For GaTlSe2 (I4/mcm), we search for the thickness of a film with (100) faces that brings the band gap to 0.543 eV, within 0.020 eV. Each run uses PBEsol in Quantum ESPRESSO 7.5. Only the settings 4, 8, 11.9 and 15.9 Å are available for a run, and the search stays within them.

A first run at 8 Å returns 0.841 eV.

The result lies above the target, and one run leaves the direction open. We therefore calculate at 11.9 Å and find 0.604 eV.

We continue in the same direction to 15.9 Å, since the last step did not go far enough. The result is 0.536 eV.

With this value inside the tolerance, no further run is needed.